**Searching crystals that contain potassium for a given maximum zone-centre phonon frequency without LO shift**

Let's find a crystal among 15 crystals that contain potassium whose maximum zone-centre phonon frequency without LO shift is 290 cm⁻¹, within 30 cm⁻¹. We run MACE 0.3.16 with MACE-MPA-0 on one candidate at a time.

We start from what earlier calculations tell us about the bulk modulus of each candidate:

| candidate | bulk modulus (GPa) |
|---|---|
| KZn4PO3 (P-6m2) | 67 |
| K2MgO2 (Immm) | 33 |
| KBiO2 (R-3m) | 67 |
| KVO2 (P4/mmm) | 112 |
| KSn2BiO6 (C2/m) | 76 |
| KSbO2 (R-3m) | 71 |
| K4TeSe (R-3m) | 12 |
| KLaRu2O6 (Amm2) | 143 |
| K5Sr2Sb3 (I4/mmm) | 16 |
| KLaHf2O6 (Pmm2) | 144 |
| CsKNb2O6 (P4/mmm) | 158 |
| KYCo2O6 (P4/mmm) | 142 |
| K2TiSb2S6 (P-3) | 31 |
| KAg2PS4 (I-42m) | 33 |
| KHf2AlO6 (Amm2) | 59 |

For crystals that contain potassium, earlier results suggest that a higher bulk modulus mostly goes with a higher maximum zone-centre phonon frequency without LO shift. That tells us which candidate to try.

Our first choice is KHf2AlO6, and we get 786 cm⁻¹. The result exceeds the target. The next choice, K4TeSe, has a lower bulk modulus of 12 GPa and gives 125 cm⁻¹. If we draw a straight line through the last two points, the target sits near a bulk modulus of 24 GPa. The nearest remaining candidate is K2TiSb2S6, at 31 GPa, which gives 299 cm⁻¹. So this crystal is the one we wanted, and we are done.